For BN (wurtzite), we look for the pressure that brings the density to 3.528 g/cm³, allowing a deviation of 0.004 g/cm³, and we do so by running PET-MAD-S 1.6 calculations in UPET. Here the choice is limited: a run can be performed at 0, 3, 6 and 9 GPa, and at no other setting.

Starting at 9 GPa, we obtain 3.582 g/cm³.

So far the result is too high. Physics tells us that pressure raises the density, and following that hint we move to 6 GPa, where the value comes out at 3.554 g/cm³.

By a linear estimate from the last two runs, the target should lie at about 3.2 GPa. The run at 3 GPa, the nearest setting available, gives 3.526 g/cm³.

This meets the target of 3.528 g/cm³ within the tolerance, which brings the search to an end.

All of the runs described above appear in the table below, which keeps them in the order in which they were made.

| pressure (GPa) | density (g/cm³) |
|---|---|
| 9 | 3.582 |
| 6 | 3.554 |
| 3 | 3.526 |